Finding a target density of states near the Fermi level among crystals of space group P3m1

The task is to find a crystal with a density of states near the Fermi level of 0.28 states/eV per atom, within 0.01 states/eV per atom. There are 9 crystals of space group P3m1 to choose from. We calculate them one by one with LDA in GPAW. Before these calculations, all structures had been relaxed with rev-vdW-DF2.

The known values of the mean atomic mass are these:

| candidate | mean atomic mass (u) |
|---|---|
| InFeTeSe | 94.3 |
| WPbSeS3 | 94.4 |
| ZrVPtSe6 | 90.1 |
| HfSi3Ge2C2 | 54.0 |
| TiVPtSe6 | 85.3 |
| TiWSeS3 | 67.8 |
| VGe2SbTe5 | 106.2 |
| Ga2In2SbN3 | 66.6 |
| HfVPtSe6 | 99.8 |

The mean atomic mass helps us here. In earlier results for crystals of space group P3m1, crystals with a higher mean atomic mass mostly also had a higher density of states near the Fermi level.

First we calculate Ga2In2SbN3. Its density of states near the Fermi level is 0.17 states/eV per atom. The result is too low. A crystal with a higher mean atomic mass should help. We choose TiVPtSe6, at 85.3 u, and get 0.43 states/eV per atom. The value is above the target. Next comes TiWSeS3, whose mean atomic mass is lower at 67.8 u. The result is 0.28 states/eV per atom. The result is close enough to 0.28 states/eV per atom, and the search stops here.